At which volume per atom does the pressure of N (fcc) reach 1.8 GPa, within 0.9 GPa? This was determined by LDA calculations in the unnamed code. Runs can be carried out at 7.005, 7.053, 7.503 and 8.005 Å³ and at no other settings.

The value obtained at 7.053 Å³, the starting point, is -0.3 GPa.

The result up to this point is too low. Given that a smaller volume means a higher pressure, the setting 7.005 Å³ is taken next, and it gives 2.0 GPa. This agrees with the target of 1.8 GPa within the tolerance, and the search ends after two runs.